Among 11 films that contain oxygen, the aim is to find one with an ionisation energy of 8.356 eV, within 0.100 eV, calculating one candidate at a time with PBE in VASP. Earlier calculations give the mean nearest-neighbour distance of each candidate, as listed below.

| candidate | crystal structure | film | mean nearest-neighbour distance (Å) |
|---|---|---|---|
| La2S2O(010) | Pnma | 6.1 Å | 2.51 |
| AlAuO2(11-20) | P6_3/mmc | 5.9 Å | 1.86 |
| SiO2(0001) | P3_121 | 12.9 Å | 1.61 |
| Li4WO4(101) | I4/m | 8.8 Å | 1.89 |
| NaLaTi2O6(100) | I-42m | 8.2 Å | 2.00 |
| Cd2SiO4(010) | Pbam | 14.6 Å | 1.94 |
| MgSiO3(001) | Pnma | 9.7 Å | 1.82 |
| La3LuO6(11-20) | P3m1 | 3.9 Å | 2.19 |
| MgHf2O5(001) | Cmcm | 5.2 Å | 1.94 |
| Sr2ZrHfO6(100) | I4/m | 8.7 Å | 2.13 |
| Mg2ZnCdO4(110) | P4mm | 6.6 Å | 2.10 |

Within films that contain oxygen, earlier results show that the ionisation energy is mostly lower where the mean nearest-neighbour distance is larger. This tendency guides the selection.

For Mg2ZnCdO4(110), the first candidate, the ionisation energy comes out as 4.900 eV. Since the value is too low, a crystal with a smaller mean nearest-neighbour distance is chosen next. This is SiO2(0001), with 1.61 Å, and it gives 8.366 eV. Since the result is close enough to the target of 8.356 eV, this is the crystal sought, found after two runs.